Among 12 crystals that contain sulfur, I searched for one with a maximum zone-centre phonon frequency without LO shift within 10 cm⁻¹ of 373 cm⁻¹, calculating the candidates one at a time with PET-OMat-S in UPET. The mean atomic mass of each candidate is already known and is listed below.

```
candidate,structure,mean atomic mass (u)
MgZnCd2S4,Pm,55.34
Al3CuAs2S2,P-4m2,44.81
ZrHfPb2S6,Pmm2,87.65
HgSnTeS,P4/mmm,119.74
ScAgS2,R3m,54.24
Ge3SnS4,Cmmm,58.10
SnPb4Se2S3,I4mm,120.16
Ta3VS10,P4mm,65.31
Cd2SeS,P3m1,83.96
CdHgSeS,Pmm2,106.01
Li4SiGeS6,P1,26.74
CoS,NiAs type,45.50
```

I relied on a trend seen in earlier results for crystals that contain sulfur: where the mean atomic mass is higher, the maximum zone-centre phonon frequency without LO shift mostly falls.

1. For the first candidate, HgSnTeS, the maximum zone-centre phonon frequency without LO shift is 161 cm⁻¹.
2. Since the result is too low, the next candidate has a lower mean atomic mass. I chose Ta3VS10 (65.31 u), which gives 507 cm⁻¹.
3. A straight line through the last two results puts the target at a mean atomic mass of about 86.39 u. Of the remaining candidates, ZrHfPb2S6 comes closest (87.65 u), and it gives 380 cm⁻¹.

This crystal is the one I was looking for.